Required pressure for a given mean nearest-neighbour distance of Ga2TeSe (P-6m2)

I need the pressure at which Ga2TeSe (P-6m2) has a mean nearest-neighbour distance of 2.494 Å, with a tolerance of 0.002 Å. To find it I ran PBE+D3(BJ) calculations in GPAW at several settings. My runs are limited to 0, 1, 2 and 4 GPa.

Starting point: 0 GPa, with a result of 2.517 Å. The value so far is too high. Since pressure usually brings the atoms closer together, I moved to 1 GPa, which gave 2.504 Å. The straight line through the last two results meets the target at about 1.8 GPa. At 2 GPa, the closest setting, the result is 2.493 Å. That meets the target within tolerance. I ended the search after three runs.